## Setting the strain along [1-100] under uniaxial stress for a given volume per atom of Ni4Si3Ge (R3)

For Ni4Si3Ge (R3), the strain along [1-100] under uniaxial stress is to be found at which the volume per atom comes to 11.26 Å³, with a tolerance of 0.01 Å³. The runs are done with LDA in VASP 6.6.1. Runs can be performed at the following settings only: -1.2, 0, +1.2 and +2.4 %.

A first run at +1.2 % gives 11.33 Å³.

It is known that stretching a crystal usually gives it more volume. With the current value too high, the search was therefore moved to 0 %, which gave 11.29 Å³.

A straight line through the last two runs reaches the target at about -0.9 %. The nearest available setting, -1.2 %, gives 11.26 Å³.

This result is accepted, as it falls within the tolerance of the target. The search required three runs.